Which biaxial strain in the (001) plane gives AlP (zinc blende) the required minimum direct gap

The task is to find the biaxial strain in the (001) plane at which the minimum direct gap of AlP (zinc blende) reaches 2.8 eV, within 0.1 eV. PBEsol calculations in Quantum ESPRESSO provide the answer. The available runs cover -1.2, 0, +1.2 and +2.4 % and no settings in between.

The first run, at 0 %, gives 3.1 eV.

Too high. Since one point does not fix the direction, a second run at +1.2 % follows and yields 3.0 eV.

We need to go further in the same direction and run +2.4 %, which returns 2.8 eV.

The result lies within the tolerance, which ends the search after three runs.